Which of these 13 crystals that contain zinc reaches a formation energy of -0.5464 eV/atom, within 0.1000 eV/atom? Candidates are calculated singly with PBEsol in VASP 6.6.1.

The table below lists the mean atomic mass of each candidate, known in advance.

<table>
<tr><th>candidate</th><th>mean atomic mass (u)</th></tr>
<tr><td>ZnPb4Te3S2 (C2/m)</td><td>134.11</td></tr>
<tr><td>Sc2ZnO4 (R3m)</td><td>31.33</td></tr>
<tr><td>Ta3Zn (Pmm2)</td><td>152.06</td></tr>
<tr><td>TiZnO3 (Imma)</td><td>32.25</td></tr>
<tr><td>ScZnNi (Cmcm)</td><td>56.34</td></tr>
<tr><td>Zn5HgTe5Se (P3m1)</td><td>103.71</td></tr>
<tr><td>ZnCuN (half-Heusler)</td><td>47.64</td></tr>
<tr><td>Ca2Zn2SO3 (Pmm2)</td><td>36.37</td></tr>
<tr><td>SrMg2ZnIn (I4mm)</td><td>63.29</td></tr>
<tr><td>ZnCoO2 (P-4m2)</td><td>39.08</td></tr>
<tr><td>Zn3WN4 (Pmc2_1)</td><td>54.50</td></tr>
<tr><td>Zn3Se2S (I-4m2)</td><td>64.36</td></tr>
<tr><td>Mg4ZnCd3Te8 (R3m)</td><td>95.04</td></tr>
</table>

Guide: in earlier results for crystals that contain zinc, the formation energy is mostly higher where the mean atomic mass is higher.

The first candidate is Zn3Se2S, with a formation energy of -0.7073 eV/atom. Too low, so the next pick has a higher mean atomic mass: Zn5HgTe5Se, 103.71 u, giving -0.3644 eV/atom. Linear estimate from the last two results: a mean atomic mass of about 82.82 u. The closest remaining candidate is Mg4ZnCd3Te8, at 95.04 u. It gives -0.5928 eV/atom. The search ends here: this crystal is the one sought, after three runs.